Which of these 13 crystals of space group Imm2 that contain sulfur has a band gap of 2.85 eV, give or take 0.10 eV? We work through them one by one with LDA runs in GPAW 26.7.0.

Earlier calculations give the volume per atom for all candidates, collected in this table.

| candidate | volume per atom (Å³) |
|---|---|
| Sc2GeTe3S | 25.41 |
| MgHg2Te2S | 29.35 |
| Na2Bi2Se3S | 24.24 |
| Zn2HgS3 | 20.30 |
| Ag2Bi2Se3S | 22.59 |
| Pb4Se3S | 32.77 |
| ZnCdHgS3 | 22.15 |
| MgZn2S3 | 19.57 |
| Zn2CdS3 | 20.08 |
| Zn2BeS3 | 16.83 |
| Li2Bi2Se3S | 22.39 |
| Sc2GeTeS3 | 21.18 |
| Ga2S3 | 20.59 |

The choice is guided by earlier results for crystals of space group Imm2 that contain sulfur, where a larger volume per atom mostly came with a smaller band gap.

Li2Bi2Se3S goes first and gives 0.39 eV. That falls short. Trying a smaller volume per atom with Zn2BeS3 (16.83 Å³) gives 2.84 eV. So this crystal is the one the search was after. Done after two runs.